Our goal is a density of 8.363 g/cm³ for Cu3Ge (P-6m2), within 0.020 g/cm³, and the setting we can change is the biaxial strain in the (0001) plane. We find it by running PBEsol calculations in GPAW. The settings available to us are limited to -1.5, -0.75, 0, +0.75 and +1.5 %, so the search has to stay within these values.

As a starting point we choose 0 %, and the calculation gives 8.505 g/cm³.

Let us use what we know from physics. The current value is too high, and stretching a crystal usually lowers its density. That points us toward +1.5 %, and the calculation gives 8.362 g/cm³.

That result lies within the tolerance, and we can stop here. The search took two runs.

Interpolation between the calculated points puts the exact value of 8.363 g/cm³ at about +1.490 %.